Selection by elastic constant C44 from crystals of space group P-6m2

I ask which of 15 crystals of space group P-6m2 has an elastic constant C44 of 37.6 GPa, within 3.0 GPa, and calculate the elastic constant C44 for one candidate at a time with MACE-MPA-0+D3(BJ) in MACE. For each candidate, the table gives its formation energy from earlier calculations.

```
candidate   formation energy (eV/atom)
Lu2ScAlO6                        -3.68
ScAlBi2O6                        -2.35
Sc2ZnSnO6                        -2.55
MoSnS4                           -0.53
AlInAg2O4                        -1.59
Y2GaInS6                         -1.37
AlInTe2                          -0.27
AlGaIn2Se6                       -0.52
Al2PN                            -0.10
WMoS4                            -0.97
Lu2YGaO6                         -3.34
AlGaIn2S6                        -0.76
Ga2InCuO4                        -1.55
WMoSe4                           -0.65
Al2GaInSe6                       -0.43
```

I choose candidates with the help of earlier results for crystals of space group P-6m2: in these, the formation energy and the elastic constant C44 mostly move in opposite directions, so a higher formation energy points to a lower elastic constant C44.

Beginning with WMoSe4, I get 15.7 GPa. Since the result lies below the target, I choose a candidate with a lower formation energy. It is Ga2InCuO4 (-1.55 eV/atom), and the result is 35.0 GPa. With this result the crystal matches the target, and I stop.